This search covers 12 crystals that contain chlorine. The goal is an effective hole mass of 0.62 mₑ within 0.03 mₑ, and candidates are calculated one after another using PBE+D3(BJ) in SIESTA 5.4.2. Earlier calculations give the following values of band gap for the candidates:

```
candidate   structure  band gap (eV)
Cs3BrCl2        P-6m2           4.56
Cs2CdCl2F2     I4/mmm           3.61
NaCl        rock salt           5.29
AgCl        rock salt           1.14
Bi2S2ICl       Pmn2_1           1.67
LiAgCl2          R-3m           2.68
BaCl2        fluorite           5.80
KPb2PCl2        P-6m2           0.35
Li5BrCl4       I4/mmm           6.07
Cs2CdClF3        Immm           3.70
KSr2AsCl2       P-6m2           0.72
CsSnI2Cl         Pmmm           1.75
```

Earlier results for crystals that contain chlorine show that those with a larger band gap mostly have a larger effective hole mass. We use this to guide the choice of the next candidate.

First up is Bi2S2ICl, with a calculated effective hole mass of 0.87 mₑ.

Too high. We move to a crystal with a smaller band gap, namely KSr2AsCl2 (0.72 eV), which gives 0.94 mₑ.

The rule of thumb failed for KSr2AsCl2, whose result moved away from the target. Band gap is only part of the picture, and the search goes on. Since the value is too high, the next choice is KPb2PCl2, whose band gap of 0.35 eV is smaller. It yields 0.63 mₑ.

That meets the requirement, and this crystal is the one the search was after. The search took three runs.